Searching films with (11-20) faces for a crystal of given electron affinity

Goal: find, among 14 films with (11-20) faces, one with an electron affinity of 2.827 eV (±0.070 eV). Each candidate is calculated in turn with PBEsol in GPAW. Geometries come from an earlier relaxation with PBE.

Each candidate's band gap, from earlier calculations:

| candidate | crystal structure | film | band gap (eV) |
|---|---|---|---|
| GeSn2Te2Se(11-20) | P3m1 | 4.3 Å | 0.994 |
| LiYNCl(11-20) | R3m | 7.0 Å | 2.033 |
| Bi(11-20) | R-3m | 6.9 Å | 0.206 |
| AlInP2(11-20) | R3m | 10.1 Å | 1.076 |
| Si5Sn(11-20) | P3m1 | 4.0 Å, H-capped | 1.984 |
| LiNbS3(11-20) | R3c | 6.3 Å | 1.106 |
| HfSiC2(11-20) | P6_3mc | 6.6 Å | 0.888 |
| Si3Sn(11-20) | R3m | 4.1 Å, H-capped | 2.041 |
| Al2SbAs(11-20) | P3m1 | 8.4 Å | 1.322 |
| Al5Ga3In2N10(11-20) | – | 8 Å, In at the surface | 1.254 |
| SrIn2SbP(11-20) | P6_3mc | 4.4 Å | 0.515 |
| AlGaPN(11-20) | R3m | 5.3 Å | 0.620 |
| Cd2TeS(11-20) | R3m | 4.4 Å | 2.012 |
| B2PN(11-20) | R3m | 8.7 Å | 0.176 |

The choice uses a trend from earlier results for films with (11-20) faces: where the band gap is larger, the electron affinity is mostly smaller.

The first candidate is SrIn2SbP(11-20), with an electron affinity of 3.258 eV. Above the target. A larger band gap is tried with HfSiC2(11-20) (0.888 eV), which gives 2.848 eV. So this one matches 2.827 eV, and the search ends here.